## Ionisation energy among films that contain aluminium

Here the candidates are 12 films that contain aluminium, and the target is an ionisation energy of 5.224 eV within 0.050 eV. We compute it with PBEsol+D3 in SIESTA for one crystal at a time. We did not relax the structures again, since they had already been relaxed with PBE.

Earlier calculations give the band gap of each candidate, as listed in the table below.

| candidate | crystal structure | film | band gap (eV) |
|---|---|---|---|
| Al2O3(001) | C2/m | 11.0 Å | 2.643 |
| AlInAsP(11-20) | R3m | 4.1 Å | 1.968 |
| AlGa4Sb5(11-20) | R3m | 4.4 Å | 1.110 |
| AlGa2AsP2(11-20) | P3m1 | 4.0 Å | 1.927 |
| AlSb(110) | zinc blende | 11.0 Å | 0.528 |
| AlGa2SbAs2(010) | Cm | 6.3 Å | 0.211 |
| LaAlO3(100) | I4/mcm | 8.1 Å | 3.731 |
| Al2InSb3(11-20) | P3m1 | 6.7 Å | 0.168 |
| AlIn2As2P(11-20) | P3m1 | 8.4 Å | 1.299 |
| AlN(110) | zinc blende | 4.7 Å | 1.570 |
| AlAs(110) | zinc blende | 6.1 Å | 0.264 |
| AlGa5N6(10-10) | P31m | 14.4 Å | 1.988 |

Previous results for films that contain aluminium indicate that the ionisation energy is mostly higher when the band gap is larger. That helps us choose among the candidates. We start with AlInAsP(11-20) and obtain 5.497 eV. The value exceeds the target. Next is AlN(110), with a smaller band gap, namely 1.570 eV. The calculation gives 5.225 eV. We have found the crystal we were looking for, after two runs.